Finding the biaxial strain in the (001) plane at which Hf3Nb5C2N6 (Amm2) reaches a target mean nearest-neighbour distance

The goal is a mean nearest-neighbour distance of 2.2071 Å for Hf3Nb5C2N6 (Amm2), within 0.0008 Å, by adjusting the biaxial strain in the (001) plane. The runs below were done with r2SCAN in VASP. The set of settings is fixed at -1, 0, +1 and +2 %, and runs outside that set are not possible.

The first calculation is at 0 % and yields 2.1989 Å.

So far the result is too low, and because stretching a crystal usually moves its atoms apart, the search moves to +2 %. That run gives 2.2068 Å. That is within tolerance of the target, so the search stops here.